The aim is to find, among 8 crystals of space group P-3m1 that contain iodine, one with an effective electron mass of 0.39 mₑ within 0.01 mₑ. Candidates are calculated one after the other with PBE in CP2K 2026.2.

Earlier calculations give the minimum direct gap for every candidate, as shown in the following table.

| candidate | minimum direct gap (eV) |
|---|---|
| KTlI2 | 2.959 |
| Cs2TlPb3I9 | 1.417 |
| Lu3C2I | 0.418 |
| Na3ICl2 | 2.837 |
| Y3C2I | 0.325 |
| Sr2H3I | 2.862 |
| Cs2NaPb3I9 | 1.409 |
| Cs2LiPb3I9 | 1.430 |

Since earlier results for crystals of space group P-3m1 that contain iodine mostly pair a larger minimum direct gap with a larger effective electron mass, the candidates are chosen accordingly.

Starting with Na3ICl2, the result is 0.37 mₑ. This is too low, so a crystal with a larger minimum direct gap is next: KTlI2, with a minimum direct gap of 2.959 eV. It gives 0.38 mₑ. This crystal satisfies the tolerance and is the one looked for, and the search concludes after two runs.